Which of 8 crystals with the half-Heusler structure has a minimum direct gap of 2.58 eV, within 0.20 eV? The minimum direct gap is calculated with PBE0 in PySCF 2.15.1, one candidate at a time. The calculations were performed on structures previously relaxed at the PBEsol level. Each candidate is listed with its mean atomic mass, which is known beforehand.

| candidate | mean atomic mass (u) |
|---|---|
| CaHF | 20 |
| TiCoBi | 105 |
| SrHF | 36 |
| BaHF | 52 |
| TiCoSb | 76 |
| HfNiGe | 103 |
| VRuSb | 91 |
| LiZnP | 34 |

Among crystals with the half-Heusler structure, those with a higher mean atomic mass have mostly been found to have a smaller minimum direct gap. The choice is guided accordingly.

Starting with CaHF, the result is 7.72 eV.

As the value lies above the target, HfNiGe is selected, having a higher mean atomic mass of 103 u. It gives 2.45 eV.

The search is ended here, since this crystal is the one sought. It was found after two runs.